Among 10 crystals that contain tantalum, we look for one with a formation energy of -2.33 eV/atom, within 0.10 eV/atom, calculating the formation energy with PBE in GPAW for one candidate at a time.

The table below gives the mean atomic mass of each candidate, which is known beforehand.

```
candidate   structure  mean atomic mass (u)
TaNb4N5          Amm2                 62.26
Ta3NbP4            C2                 94.96
TaNbCo4         P-6m2                 84.93
TaVO4            R-3m                 49.31
TaAlO4          I-4m2                 45.32
LuTaO4           P2_1                 69.99
LaTaFe4Si4       C2/m                 65.56
TaV2PO10           Pm                 33.84
LaTa2AlO8          C2                 54.65
TaNbGa6          Cmme                 86.52
```

For crystals that contain tantalum, earlier results indicate that the formation energy is mostly higher where the mean atomic mass is higher. We rely on this when choosing candidates.

First in line is TaNbCo4. Its formation energy is -0.19 eV/atom. The result exceeds the target, which points to a lower mean atomic mass. We therefore take TaVO4 (49.31 u) and obtain -2.36 eV/atom. The result falls within the tolerance, so this is the crystal the search was after.